Of 11 crystals of space group P-3m1 that contain oxygen, which reaches a volume per atom of 17.0 Å³ (tolerance 0.3 Å³)? Each candidate is calculated in turn with HSE06 in VASP. Candidates with their known mean atomic mass:

```json
[
  {"candidate": "Mg4ZnHgO6", "mean atomic mass (u)": 38},
  {"candidate": "AlGaAg2O4", "mean atomic mass (u)": 47},
  {"candidate": "Y2CuAgO4", "mean atomic mass (u)": 52},
  {"candidate": "Mg4ZnSnO6", "mean atomic mass (u)": 31},
  {"candidate": "LaLuAl2O6", "mean atomic mass (u)": 46},
  {"candidate": "SrCaO2", "mean atomic mass (u)": 40},
  {"candidate": "Ba2MgO3", "mean atomic mass (u)": 58},
  {"candidate": "LaScAl2O6", "mean atomic mass (u)": 33},
  {"candidate": "Y2O3", "mean atomic mass (u)": 45},
  {"candidate": "Ba2SO", "mean atomic mass (u)": 81},
  {"candidate": "LaYAl2O6", "mean atomic mass (u)": 38}
]
```

Earlier results for crystals of space group P-3m1 that contain oxygen show that a higher mean atomic mass mostly goes with a larger volume per atom. This guides the choice of the next candidate.

For Y2CuAgO4, calculated first, the result is 15.9 Å³. Since the value is below the target, Ba2MgO3 follows, with its higher mean atomic mass of 58 u. It gives 16.8 Å³. This crystal is the one sought. Search complete.